Target: a density of 5.0 g/cm³ for Zn3SeS2 (P3m1), within 0.1 g/cm³. Variable: pressure. Method: PBEsol in VASP. Only the settings 0, 1.5, 3 and 6 GPa are accessible to the calculations.

The search starts at 0 GPa, which gives 4.6 g/cm³. 1.5 GPa is chosen next because the value so far is too low and pressure raises the density. It gives 4.7 g/cm³.

The last two runs define a straight line that meets the target at about 6.0 GPa. At 6 GPa, the nearest setting available, the result is 5.0 g/cm³. With this result inside the tolerance of the target, the search is complete.